A worked example: the lattice parameter c of Zr5TaC4 (P3m1) as a function of the pressure

In this example, the question is at which pressure the lattice parameter c of Zr5TaC4 (P3m1) reaches 16.303 Å, within 0.009 Å. To answer it, we run calculations with PW91 in SIESTA 5.4.2. Keep in mind that runs can only be done at the following settings: 0, 1.5, 3 and 4.5 GPa.

Starting at 4.5 GPa, the result is 16.192 Å. So far the value is too low. Since pressure usually shortens the lattice parameters, the next setting should lie on the side this points to, so we try 3 GPa. It gives 16.247 Å.

From the last two runs, a linear estimate puts the target at roughly 1.5 GPa. We take 1.5 GPa, the nearest available setting, and obtain 16.307 Å. We are now within the tolerance, which ends the search after three runs.

To keep track of what we did, the next table gathers each run in the order it was made.

```json
[
  {"pressure (GPa)": 4.5, "c (Å)": 16.192},
  {"pressure (GPa)": 3, "c (Å)": 16.247},
  {"pressure (GPa)": 1.5, "c (Å)": 16.307}
]
```